Finding the right strain along [111] under uniaxial stress for a chosen band gap in BP (zinc blende)

We look for the strain along [111] under uniaxial stress that gives BP (zinc blende) a band gap of 2.02 eV, within 0.01 eV. Each run is a GFN1-xTB calculation in tblite. Runs were possible at a fixed set of settings only. These were -3, -2, -1 and 0 %.

The search begins at 0 %, with a result of 2.08 eV. The search began at an extreme setting. The result came out too high. Only settings on one side can bring it down, so -2 % is next. The new value is 1.94 eV. Fitting a straight line to the last two runs gives about -0.9 %. So the next run is at -1 %. It gives 2.02 eV. The value is within the tolerance. No further runs are needed.